### Target mean nearest-neighbour distance of Sb (R-3m) by varying the strain along [0001] under uniaxial stress

Question: which strain along [0001] under uniaxial stress gives Sb (R-3m) a mean nearest-neighbour distance of 2.948 Å, to within 0.001 Å? Runs with VASP 6.6.1 at the SCAN level settle it. Runs are available only at -2.4, -1.2, 0, +1.2 and +2.4 %.

At 0 %, the starting value is 2.951 Å. The value is too high. With only one point, the direction is unclear, so we try +1.2 %, which gives 2.948 Å. That matches 2.948 Å within tolerance, so the search stops here, after two runs.